**Tuning the minimum direct gap of Al5Ga3N8 (Cm) through the biaxial strain in the (001) plane**

The question was which biaxial strain in the (001) plane brings the minimum direct gap of Al5Ga3N8 (Cm) to 3.62 eV, give or take 0.01 eV. I answered it with MS2 runs in GPAW 26.7.0. All crystal structures come from an earlier relaxation with PBEsol. Keep in mind that the settings are limited to -1.5, -1, -0.5 and 0 %.

The starting point was -0.5 %, which gave 3.54 eV. That was below the target, and one run can't show the direction. A second run at -1 % gave 3.58 eV. A straight line through the two latest results hits the target near -1.50 %. The nearest setting is -1.5 %, and there the result was 3.61 eV. This lies within the tolerance of the target. The search took three runs.